Target: a minimum direct gap of 0.249 eV, within 0.060 eV. Candidates: 9 crystals that contain copper. Each is calculated in turn with HSE06, using VASP.

From earlier calculations, the candidates have the following volumes per atom:

| candidate | volume per atom (Å³) |
|---|---|
| In2CuSbSe2 (I-4m2) | 28.1 |
| Y2CuAgO4 (P-6m2) | 15.9 |
| CaCu2GeSe2S2 (C2) | 22.4 |
| InCuTe2 (I-42d) | 30.5 |
| CuSiSbS (R3m) | 22.1 |
| Cu2ZnSnSe4 (I-4) | 23.4 |
| VCuO3 (R-3) | 10.2 |
| CuAsN2 (I-42d) | 11.1 |
| Al3CuAs2S2 (P-4m2) | 20.7 |

For crystals that contain copper, a larger volume per atom has mostly gone with a smaller minimum direct gap in earlier results, and the choice follows this.

1. First candidate: Cu2ZnSnSe4, with 0.901 eV.
2. Since the value is too high, the next candidate has a larger volume per atom: In2CuSbSe2, with 28.1 Å³. Result: 0.262 eV.

That is the crystal we were looking for, found after two runs.